# Search for the biaxial strain in the (001) plane that yields a target strain normal to the plane in Ni (fcc)

This search addresses the biaxial strain in the (001) plane at which Ni (fcc) attains a strain normal to the plane of −1.75 % (tolerance 0.20 %), using LAMMPS 22 Jul 2025 at the MEAM level. The search was confined to the discrete settings -1.5, -0.75, +0.75 and +1.5 %.

The search is started at +0.75 %, where −0.85 % is obtained. Because a crystal that is stretched in a plane usually gets thinner across it and the current value was too high, +1.5 % was chosen for the next run, giving −1.63 %. The target of −1.75 % is thus met within the tolerance, and no further runs were required.